For AlGaSbAs (P3m1), the in-plane stress depends on the biaxial strain in the (0001) plane. We look for the setting that gives 1.48 GPa, within 0.30 GPa, using MACE-MPA-0+D3(BJ) in MACE 0.3.16. The available settings are limited to -2, -1, +1 and +2 %. Other settings cannot be computed.

Our first run is at +2 %. It yields 2.49 GPa. Here the result is too high. Since more stretching needs more tensile stress, we can tell where to look rather than guess. The next run uses −1 %, and it yields −1.36 GPa.

A linear estimate from the last two runs puts the target at about +1.2 %. The closest setting we can use is +1 %, and it gives 1.29 GPa. This is within the tolerance of the target, so the search ends after three runs.